## Solving for the strain along [110] under uniaxial stress at which NbAsO5 (P4/nmm) reaches a target transverse strain

At which strain along [110] under uniaxial stress does the transverse strain of NbAsO5 (P4/nmm) come to −0.7 %, within 0.1 %? We answer this with MACE-MPA-0+D3(BJ) calculations in MACE. The search is limited to the settings -2, -1, +1 and +2 %.

At −2 %, the first run yields 0.7 %. The value so far is too high. We know that a crystal that is stretched in one direction usually shrinks across it. The next setting is therefore +1 %. It gives −0.3 %. Draw a straight line through the last two points. It meets the target near +2.2 %. At +2 %, the closest setting, we get −0.7 %. This matches the target of −0.7 % within the tolerance. The search ends after three runs.